# Screening crystals of space group Cm for a target band gap

Using PBE in CP2K, we calculate the band gap of one candidate after another from 12 crystals of space group Cm until one comes within 0.100 eV of 0.630 eV. All structures had first been relaxed with PBEsol, and the calculations were then done on them. The mean atomic mass is already known for every candidate and is listed in the table below.

```
candidate    mean atomic mass (u)
Ga5InN6                     45.62
Al2In3SbAs4                 81.99
AlGaS3                      38.58
Nb4VC2N3                    48.86
Al5Ga3N8                    28.51
TaNbP2                      83.95
CaInTlN2                    77.46
AlIn5As2P4                  72.90
ZrHf2TiO8                   52.01
GeSn2C                      80.52
TiNb2MoC2                   58.94
AlGa7As5P3                  61.41
```

For crystals of space group Cm, previous results indicate that the band gap is mostly smaller where the mean atomic mass is higher. The search makes use of this when choosing the next crystal. The search begins with AlGa7As5P3, for which the calculation gives 0.942 eV. Since the value exceeds the target, the next candidate should have a higher mean atomic mass. This is AlIn5As2P4, at 72.90 u, which yields 0.664 eV. This is the crystal that was sought, so the search stops after two runs.